Looking among 10 crystals of space group P1 for a band gap of 2.2 eV within 0.1 eV. Band gap is calculated for one candidate at a time, with r2SCAN in VASP 6.6.1. The volume per atom of each candidate is known from earlier calculations.

```
candidate,volume per atom (Å³)
Ge2SnS2O4,17.870
SrCa3In2Pd4,23.744
Zn4Si3GeN8,10.554
Ag4SiGeS6,21.643
Al2TeSe2,27.790
Zn5CdW2N8,12.727
ZrTiSi2N4O2,14.412
Ga4In2Sb3AsP2,26.577
MgAg2HgAs2S6,22.232
Cu3AgGe2S6,19.224
```

Earlier results for crystals of space group P1 show that those with a larger volume per atom mostly have a smaller band gap. This guides the choice.

First candidate: Zn4Si3GeN8, band gap 3.6 eV. The result is too high, so Ge2SnS2O4 follows, its volume per atom larger at 17.870 Å³. Result 2.2 eV. It is within tolerance, so this is the crystal sought.